**Strain along [111] under uniaxial stress as a control of the volume per atom in Mg2Si (antifluorite)**

Using PBEsol in Quantum ESPRESSO, we search for the strain along [111] under uniaxial stress at which Mg2Si (antifluorite) has a volume per atom of 21.30 Å³, to within 0.02 Å³. Calculations are available only at -1.6, -0.8, 0, +0.8 and +1.6 %.

We begin at −0.8 %, which gives 20.97 Å³. The value so far is too low. Since stretching a crystal usually gives it more volume, the next run used +0.8 %, which gave 21.18 Å³. A straight line through the last two runs reaches the target at about +1.71 %. The nearest available setting, +1.6 %, gives 21.29 Å³. This value falls within the tolerance, and no further runs are needed.